We search for the biaxial strain in the (10-10) plane at which the maximum zone-centre phonon frequency without LO shift of GaN (wurtzite) reaches 674.8 cm⁻¹ within 2.0 cm⁻¹, computing each run with PET-OMAD-S+D3(BJ) in UPET 0.3.1. Runs are possible only at 0, +0.8, +1.6 and +2.4 %, and the search therefore stays within this set.

The first run, at 0 %, gives 690.2 cm⁻¹. With the first setting at the edge of the range and its value too high, the search has only one direction to go. It proceeds to +1.6 %, which gives 661.3 cm⁻¹.

From a linear estimate through the last two points, the target lies at about +0.85 %. At the nearest setting, +0.8 %, we find 676.1 cm⁻¹. This lies within the tolerance, and the search ends after three runs.